Calculations with PBE in the unnamed plane-wave code are used to find, among 11 crystals of space group R-3m, a crystal whose shear modulus equals 24.38 GPa to within 3.00 GPa. Only one candidate is calculated at a time.

The following table lists the volume per atom of the candidates as determined in earlier calculations.

| candidate | volume per atom (Å³) |
|---|---|
| Cs4TiGeCl12 | 33.07 |
| GeSnN2 | 13.27 |
| Cr3AlCd2S8 | 19.64 |
| Zr3Ta2C5 | 12.23 |
| Sc3Zn2GaO8 | 11.83 |
| CrAl3Cd2S8 | 19.80 |
| LiBiTe2 | 30.00 |
| AlRh | 14.26 |
| La4ZrHf3O14 | 14.47 |
| Cr7Mo6 | 13.67 |
| MgZn3Sn2O8 | 11.91 |

Earlier results for crystals of space group R-3m show that those with a larger volume per atom mostly have a lower shear modulus. This was used to guide the choice of candidates.

The first candidate is AlRh, for which a shear modulus of 66.92 GPa is obtained.

A crystal with a larger volume per atom is required because the result lies above the target. CrAl3Cd2S8, with a volume per atom of 19.80 Å³, is calculated next and gives 34.14 GPa.

This result is too high, so a crystal with a larger volume per atom is taken next: LiBiTe2, with a volume per atom of 30.00 Å³. It gives 17.55 GPa.

A volume per atom between 19.80 Å³ and 30.00 Å³ is indicated by the search rule together with the results obtained so far. Since no untried candidate has a volume per atom within these bounds, no further calculations were carried out. The closest result, 17.55 GPa, was obtained for LiBiTe2.